Among 8 crystals of space group Pnnm, a crystal with a density of states near the Fermi level within 0.02 states/eV per atom of 0.20 states/eV per atom is sought. Each candidate is calculated in turn with r2SCAN, using GPAW.

The mean atomic mass of each candidate is already known and is listed below.

```
candidate,mean atomic mass (u)
Co2C,43.29
NiSb2,100.74
CuAuSn2,124.48
WSb2,142.45
PtGe2,113.45
MgSi2B2,20.42
W2C,126.56
CrB4,19.05
```

Since earlier results for crystals of space group Pnnm mostly pair a higher mean atomic mass with a higher density of states near the Fermi level, the candidates are chosen accordingly.

Starting with CrB4, the result is 0.08 states/eV per atom.

The result falls short of the target. The next candidate therefore has a higher mean atomic mass: Co2C (43.29 u), which gives 0.88 states/eV per atom.

Joining the last two results by a straight line gives about 22.69 u as the mean atomic mass for the target. MgSi2B2, with 20.42 u, is nearest among those left and gives 0.19 states/eV per atom.

The crystal matches the target value 0.20 states/eV per atom within the tolerance, which ends the search.